PBEsol+D3 calculations in GPAW, one candidate at a time, are used to find which of 8 crystals of space group R-3m reaches a band gap of 0.98 eV within 0.10 eV. The underlying crystal structures were obtained by relaxation with r2SCAN.

The mean atomic mass, already known, is listed for each candidate:

```
candidate,mean atomic mass (u)
GaAgO2,52.4
BaPb3,189.7
GaInSb2,107.0
Li2BrCl,32.3
Mg3ZnSn2O8,36.0
Mg3ZnSi2O8,23.0
Mg3ZnGe2O8,29.4
Cd2TeSe,107.8
```

Among crystals of space group R-3m, a higher mean atomic mass has mostly gone with a smaller band gap in earlier results, and this guides the search.

First, Mg3ZnSi2O8 is calculated: 3.73 eV. To lower the result, the next candidate has a higher mean atomic mass: Cd2TeSe at 107.8 u, yielding 0.00 eV. To raise the result, the next candidate has a lower mean atomic mass: GaAgO2 at 52.4 u, yielding 0.61 eV. The value is too low. Mg3ZnSn2O8, with a lower mean atomic mass (36.0 u), gives 1.30 eV. The search ends without a match. The results so far and the guiding rule place the wanted mean atomic mass between 36.0 u and 52.4 u, but no untried candidate falls in this interval. The closest result is that of Mg3ZnSn2O8, at 1.30 eV.